**Finding the biaxial strain in the (0001) plane that gives PbTe (NiAs type) a wanted density**

At what biaxial strain in the (0001) plane does PbTe (NiAs type) have a density of 8.132 g/cm³, to within 0.020 g/cm³? I find out with calculations in CP2K 2026.2, using PBE. Only the settings -4.5, -3, -1.5 and 0 % are open to calculation.

At 0 % the result is 7.703 g/cm³. With the value too low at this point, I use the fact that stretching a crystal usually lowers its density. Accordingly I run -3 % next, which gives 7.995 g/cm³.

On a straight line through the last two runs the target lies at about -4.4 %, so I go to -4.5 %, the nearest setting on offer. It gives 8.146 g/cm³. This result lies close enough to 8.132 g/cm³, and the search ends after three runs.